### Finding the wanted elastic constant C13 among crystals of space group I-4m2

You want to know which of 11 crystals of space group I-4m2 comes to an elastic constant C13 of 29.9 GPa, give or take 4.0 GPa. I work through them one at a time with MACE-MPA-0 in MACE.

From earlier calculations, the candidates have the following values of mean nearest-neighbour distance.

| candidate | mean nearest-neighbour distance (Å) |
|---|---|
| Ge3SnPb2 | 2.71 |
| MnCdTeSe | 2.67 |
| Ga5AsP2N2 | 2.19 |
| Zr2HfSiO8 | 1.85 |
| ScTaO4 | 2.01 |
| ZrSi2Ge3 | 2.45 |
| ErTaO4 | 2.03 |
| MgZn4S5 | 2.37 |
| TaAl2Cu | 2.67 |
| SmGa2FeNi | 2.57 |
| HfCoNiSi2 | 2.38 |

Among crystals of space group I-4m2, a larger mean nearest-neighbour distance mostly goes with a lower elastic constant C13, according to earlier results. That guides which candidate I try. First comes MgZn4S5. Its elastic constant C13 is 57.4 GPa. That is too high, so I take a crystal with a larger mean nearest-neighbour distance next: MnCdTeSe, whose mean nearest-neighbour distance is 2.67 Å. It gives 33.1 GPa. This lies within the tolerance, so the search ends with this crystal after two runs.